I wanted to find the pressure at which SnAs (rock salt) has a change in volume per atom of -2.5 %, give or take 0.2 %, and used r2SCAN in GPAW to get there. Keep in mind that I can only compute at 1, 2, 3 and 4 GPa.

My first run was at 1 GPa, which gives -1.3 %. With the first run placed at one end of the range of settings and its result too high, all remaining candidates lie on a single side. Among them, 2 GPa comes next, and it gives -2.5 %. This is close enough to -2.5 %, so no further runs were needed.